It is to be found which of 9 crystals that contain tantalum reaches a density of states near the Fermi level of 0.627 states/eV per atom to within 0.020 states/eV per atom. For this, LDA calculations in Quantum ESPRESSO are run on one candidate at a time. Before the values were calculated, the structures were relaxed with r2SCAN.

Known values of the mean atomic mass are available for every candidate, as listed here.

```
candidate           mean atomic mass (u)
TaGe (Cmcm)                          127
Ta3Ge5 (P4/mmm)                      113
BaTaAsO2 (P4/mmm)                     85
Ba2TaRuO6 (P4/mmm)                    65
Ta2Nb4C3 (C2/m)                       86
TiTaMo2Si4 (Pmm2)                     67
Ta3Mo2 (I4/mmm)                      147
Ta2NbN3 (P-6)                         83
Ta2NbCN2 (Pm)                         82
```

In choosing candidates, use is made of earlier results for crystals that contain tantalum, in which a higher density of states near the Fermi level was mostly found where the mean atomic mass was higher.

A first calculation was made for TiTaMo2Si4, giving 0.465 states/eV per atom. Since the result was too low, Ta2NbN3 was chosen next for its higher mean atomic mass of 83 u. A value of 0.115 states/eV per atom was obtained. The result for Ta2NbN3 moved away from the target, against the rule of thumb, so the mean atomic mass is evidently not all that counts. The search was continued. Since the result was too low, TaGe was chosen next for its higher mean atomic mass of 127 u. A value of 0.630 states/eV per atom was obtained. The result matches the target, 0.627 states/eV per atom, and this crystal is accepted. The search is completed after three runs.